Calculations with r2SCAN in VASP are performed on one candidate at a time to find which of 13 crystals of space group Cm that contain oxygen has an effective electron mass of 0.511 mₑ, within 0.060 mₑ.

For each candidate, the minimum direct gap obtained in earlier calculations is given in the table below.

```
candidate	minimum direct gap (eV)
ZrHf2TiO8	3.538
CaZrO3	3.624
Zr2Si2SO7	3.588
Si2Sn2SO7	1.547
ScGa3O6	3.483
Mg2GePbO4	2.019
ZrSnPb2O6	3.059
Sc2SiGeO7	5.165
MgHg7O8	0.458
Sc2HfGeO7	5.156
ScGaO3	3.527
Y2SiGeO7	5.108
Zn2Al3GaO8	2.934
```

The choice of candidates was guided by earlier results for crystals of space group Cm that contain oxygen, according to which those with a larger minimum direct gap mostly show a larger effective electron mass.

The search is begun with ZrSnPb2O6, giving 0.350 mₑ. This result is too low, so a crystal with a larger minimum direct gap is taken next: ScGa3O6, with a minimum direct gap of 3.483 eV. It gives 0.305 mₑ. The rule of thumb is not borne out by ScGa3O6, whose result lies further from the target. Factors other than the minimum direct gap are evidently involved, and further candidates are calculated. To raise the result, a crystal with a larger minimum direct gap is selected: CaZrO3 (3.624 eV). Its calculation yields 1.214 mₑ. This result is too high, so a crystal with a smaller minimum direct gap is taken next: ScGaO3, with a minimum direct gap of 3.527 eV. It gives 0.468 mₑ. This crystal meets the target within the tolerance and is thus the one being looked for.